A prescribed density of states near the Fermi level for Si2Sn (C2/m) and the share of Sn replaced by As required to reach it

The following question is considered: at which share of Sn replaced by As is a density of states near the Fermi level of 0.148 states/eV per atom obtained for Si2Sn (C2/m), within 0.006 states/eV per atom? It is answered by calculations with LDA in VASP 6.6.1. All calculations were performed on structures that had been relaxed with r2SCAN beforehand. The settings open to calculation are restricted to 0, 8.33, 12.5 and 25 %.

The starting point is 8.33 %, for which 0.170 states/eV per atom is found.

The result lies above the target, and one run does not indicate the direction of change. A second run is therefore made at 25 %, giving 0.263 states/eV per atom.

The value moved away from the target. A run on the other side, at 0 %, follows and yields 0.145 states/eV per atom.

The tolerance is thereby met, and no further runs are needed.

The setting at which exactly 0.148 states/eV per atom would be reached is estimated by interpolation between the runs as about 1.00 %.

The runs described above are listed in the table below in the order in which they were carried out.

```
share replaced (%)  DOS within 0.4 eV of the Fermi level (states/eV per atom)
8.33                                                                    0.170
25                                                                      0.263
0                                                                       0.145
```